## Which strain along [010] under uniaxial stress gives Fe3CoB4 (Pm) the right maximum atomic spin moment

So, for Fe3CoB4 (Pm): which strain along [010] under uniaxial stress brings its maximum atomic spin moment to 1.343 μB, to within 0.005 μB? We'll work it out with PBE, using VASP 6.6.1. Keep in mind that the choices are -3, -1.5, 0, +1.5 and +3 %. We can't do a run at any other setting.

The first run, at 0 %, gives 1.295 μB. We're under the target. To see which way things go, we try −1.5 %, and that gives 1.319 μB. The linear estimate from the last two runs puts the target at about −3.0 %. At −3 %, the nearest option, we get 1.343 μB. That lands inside the tolerance around the target of 1.343 μB, so we stop.